A minimum direct gap of 1.87 eV, within 0.02 eV, is targeted for AlGa4N5 (I-4m2) by varying the biaxial strain in the (100) plane. All runs were made in SIESTA with PBEsol. Calculations can be carried out at -1.5, -0.75, 0, +0.75 and +1.5 % only.

The first run, at 0 %, gives 2.12 eV. Because the value lies above the target and the direction is unknown after one run, a run at -1.5 % followed. It gives 2.19 eV. The last step went the wrong way, so +1.5 %, on the other side, is tried next. It gives 1.86 eV. With this, the tolerance is satisfied and the search was stopped. If the runs are interpolated, exactly 1.87 eV corresponds to about +1.442 %.

Each of the runs discussed above is collected in the table that follows, ordered as they were run.

| strain (%) | minimum direct gap (eV) |
|---|---|
| 0 | 2.12 |
| -1.5 | 2.19 |
| 1.5 | 1.86 |